# GaBSbP (P3m1): choosing the biaxial strain in the (0001) plane to reach a given maximum zone-centre phonon frequency without LO shift

At what biaxial strain in the (0001) plane does the maximum zone-centre phonon frequency without LO shift of GaBSbP (P3m1) come to 657 cm⁻¹, within 1 cm⁻¹? Calculations with PBEsol in VASP 6.6.1 provide the answer. I could run the calculations only at the following settings: 0, +1, +2 and +3 %.

A first run at 0 % resulted in 669 cm⁻¹. Since the first result, taken at the outermost setting, was too high, only one direction was left to explore. The next run used +2 % and returned 656 cm⁻¹.

Since this value lies within the tolerance, no further runs were needed, and the search took two runs in total. An interpolation between the runs places the exact value of 657 cm⁻¹ at about +1.85 %.